The question is at which strain along [010] under uniaxial stress the volume per atom of Si3GeO8 (C2) reaches 14.54 Å³, within 0.02 Å³. We answer it with PBEsol calculations in GPAW 26.7.0. Any run has to use one of -1.6, -0.8, 0, +0.8 and +1.6 %. Settings in between are not available.

Starting from -1.6 %, we obtain 14.34 Å³. The value so far is too low. Since stretching a crystal usually gives it more volume, the next setting to try is -0.8 %, and it gives 14.43 Å³. Fit a straight line to the last two results and the target lands at roughly +0.18 %. At 0 %, the nearest setting, we get 14.55 Å³. That is inside the tolerance. No further runs are needed.